# A search by formation energy among crystals that contain yttrium

Which of these 16 crystals that contain yttrium has a formation energy of −0.490 eV/atom, within 0.070 eV/atom? Each candidate is calculated in turn, with PET-OMat-S in UPET. Each candidate has a known mean nearest-neighbour distance from earlier work. The values are these:

\begin{tabular}{lr}
\hline
candidate & mean nearest-neighbour distance (Å) \\
\hline
Y2Ga3N5 (I4/mmm) & 2.05 \\
Y3Au3Se4S2 (R3) & 2.64 \\
LaY2 (P-6m2) & 3.60 \\
YSc2Ga3N6 (Cm) & 2.08 \\
YS2 (C2/m) & 2.52 \\
YIn2Ru3 (P6/mmm) & 2.80 \\
TbYAl4 (P6/mmm) & 2.82 \\
YGaN2 (P-6m2) & 2.19 \\
Y2Sc4AlN7 (R3m) & 2.27 \\
YScAlN3 (C2/m) & 2.16 \\
Y3Ag4 (R-3) & 2.95 \\
LaYRh2As2 (Imm2) & 2.66 \\
YAlN2 (P-3m1) & 2.24 \\
YAlIn2N4 (Pm) & 2.06 \\
YNb (CsCl type) & 3.15 \\
YZn2 (cubic Laves) & 2.89 \\
\hline
\end{tabular}

In crystals that contain yttrium, the formation energy is mostly higher where the mean nearest-neighbour distance is larger. Earlier results show this, and we use it to choose. Start with Y3Ag4. Result: −0.326 eV/atom. The result is above the target. So the next pick is TbYAl4, with a smaller mean nearest-neighbour distance of 2.82 Å. It gives −0.498 eV/atom. This crystal matches the target −0.490 eV/atom. The search stops after two runs.